## Target width of the top valence band for BeS (zinc blende): search over isotropic strain

At which isotropic strain does the width of the top valence band of BeS (zinc blende) come to 3.17 eV, within 0.02 eV? Calculations with PBEsol in the unnamed plane-wave code are used to answer this. Runs can be performed at -3, -2.5, -2, 0, +0.5, +1, +1.5, +2, +2.5 and +3 %, and at no other setting.

A first calculation at 0 % gives 3.44 eV.

This is above the target, and a single run does not show which way to go, so a second run is made at +2.5 %. It gives 3.10 eV.

From a straight line through the two latest runs, the target lies at about +1.99 %. The nearest setting available is +2 %. It gives 3.16 eV.

The deviation from the target is within the tolerance. The search therefore ends.